Goal: find among 11 crystals that contain silicon a crystal whose band gap is 1.9 eV, within 0.2 eV. Each candidate was calculated separately with HSE06 in VASP 6.6.1. We did not relax the structures again. They had been relaxed earlier with LDA.

Each candidate's mean atomic mass was available before the search:

| candidate | structure | mean atomic mass (u) |
|---|---|---|
| Si4GeSn5 | Imm2 | 78 |
| SiGePb2O8 | Pm | 54 |
| SiPbO4 | Pmn2_1 | 50 |
| Ca4SiIBr3 | P-43m | 62 |
| TiSi7C8 | P3m1 | 21 |
| SiGeN2O | Cc | 29 |
| SiPbO4 | Cmmm | 50 |
| SiGeN2O | P2_1 | 29 |
| Ba2HfSi2O8 | P4bm | 49 |
| W2MoSi3Ge3 | C2 | 85 |
| Ca4SiI3Br | P-43m | 72 |

Among crystals that contain silicon, a higher mean atomic mass had mostly gone with a smaller band gap in earlier results, and we chose candidates accordingly.

1. The first candidate was SiGePb2O8, and its band gap came out as 1.6 eV.
2. The value was below the target. We moved to a lower mean atomic mass and took SiPbO4 (Pmn2_1) (50 u), which gave 1.8 eV.

This was the crystal we were looking for, so the search ended after two runs.